# Tuning the uniaxial stress of TiPd3 (Cu3Au type) by strain along [001] under uniaxial stress

I now ask what strain along [001] under uniaxial stress brings the uniaxial stress of TiPd3 (Cu3Au type) to 3.301 GPa, allowing a tolerance of 0.300 GPa. To find out, I carried out a series of PBEsol calculations in the unnamed code. The available data are limited to the settings -1.6, -0.8, +0.8 and +1.6 %.

I started the search at +0.8 %, where the value comes out as 1.517 GPa. The search has so far produced a value that is too low. As more stretching needs more tensile stress, the setting to try next is +1.6 %. Its result is 3.104 GPa. This meets the target of 3.301 GPa within the tolerance, which concludes the search.